# Screening crystals that contain zirconium by formation energy

The aim is to find, among 12 crystals that contain zirconium, a crystal whose formation energy comes to -0.7065 eV/atom within 0.1000 eV/atom. The formation energy of one candidate at a time is calculated with PBEsol in Quantum ESPRESSO. Earlier calculations give the volume per atom of each candidate, and these values are listed in the following table.

| candidate | volume per atom (Å³) |
|---|---|
| ZrTiPb2O6 (Imm2) | 13.3 |
| ZrNb3C2N2 (P3m1) | 11.0 |
| ZrHfPb2O6 (R3m) | 14.4 |
| ZrAg2 (I4/mmm) | 18.3 |
| ZrHf3O8 (Amm2) | 10.9 |
| CaZrAl2O6 (P4/mmm) | 9.7 |
| Zr2Hf2TiN5 (Immm) | 11.2 |
| ZrTaSiGe (Pmm2) | 16.9 |
| ZrCdO3 (R3c) | 12.9 |
| Zr3Si3N8 (C2) | 11.8 |
| ZrPb4O6 (R-3c) | 16.2 |
| Zr2CN (R-3m) | 12.3 |

In earlier results for crystals that contain zirconium, a higher formation energy mostly appears together with a larger volume per atom, and the search used this relation to decide which candidates to calculate.

For ZrPb4O6, the first crystal tried, the result is -1.5964 eV/atom.

That result is too low, so the next candidate is a crystal with a larger volume per atom: ZrAg2, whose volume per atom is 18.3 Å³. It gives -0.1005 eV/atom.

Drawing a straight line through the two most recent results places the target near a volume per atom of 17.4 Å³. The nearest remaining candidate is ZrTaSiGe (16.9 Å³), which yields -0.4138 eV/atom.

The search ended after three runs without a match. Taken together, the results so far and the rule that guided the search point to a crystal with a volume per atom between 16.2 Å³ and 16.9 Å³, but none of the untried candidates falls in that range. The closest result was that of ZrTaSiGe, at -0.4138 eV/atom.